### Pressure needed for a chosen band gap in GeSnO2 (Cmc2_1)

Goal: find the pressure that gives GeSnO2 (Cmc2_1) a band gap of 2.13 eV, to within 0.02 eV. Each run is an HSE06@PBE calculation in GPAW. The structures were relaxed beforehand with rev-vdW-DF2. The search is limited to 0, 1.5, 3 and 4.5 GPa. Runs at other settings are not possible.

The first run, at 0 GPa, gives 2.28 eV.

The first run used an end setting and gave a value that was too high. Only settings on one side remain. The next is 3 GPa, which gives 2.03 eV.

The linear estimate is about 1.8 GPa. We use 1.5 GPa, the nearest setting, and obtain 2.13 eV.

This lies within the tolerance of the target. The search took three runs.